This section describes a search among 9 crystals of space group P1 that contain nitrogen for a formation energy of −1.198 eV/atom (tolerance 0.020 eV/atom). Candidates were calculated sequentially with SevenNet-0+D3(BJ) in SevenNet.

Known values of mean atomic mass for the candidates are collected in the table below.

| candidate | mean atomic mass (u) |
|---|---|
| Al5Ga3N8 | 28.5 |
| Mg4Si3GeN8 | 22.9 |
| Mg4Hf2SiSnN8 | 44.6 |
| Mg4Zr2SiSnN8 | 33.7 |
| SiGe3N4O2 | 33.4 |
| Mg4SiGe2SnN8 | 31.3 |
| Si3GeN4O2 | 24.5 |
| Cd4Si3GeN8 | 44.9 |
| Zn4Si3GeN8 | 33.2 |

The choice of the next candidate draws on earlier results for crystals of space group P1 that contain nitrogen, in which a higher mean atomic mass was mostly accompanied by a higher formation energy.

We began with Mg4SiGe2SnN8, obtaining a formation energy of −0.813 eV/atom.

Since the result is too high, a candidate with a lower mean atomic mass was selected, namely Mg4Si3GeN8 (22.9 u), which gives −1.195 eV/atom.

The search thus ends with this crystal, whose value agrees with the target of −1.198 eV/atom within the tolerance.